Target: an in-plane stress of 3.816 GPa for SrTi2PbO6 (P4/mmm), tolerance 0.800 GPa. Variable: biaxial strain in the (001) plane. Calculations: LDA in VASP 6.6.1. The set of permitted settings is -2, -1, +1 and +2 %. Runs outside this set are not possible.

At -2 %, the first result is -9.175 GPa.
Value so far: too low. Known behaviour: more stretching needs more tensile stress. Next setting: -1 %, result -4.332 GPa.
The last two runs, joined by a straight line, give an estimate of about +0.7 %. The next run is at +1 %, the nearest setting available, and gives 3.893 GPa.
The target of 3.816 GPa is met within tolerance, and the search stops here.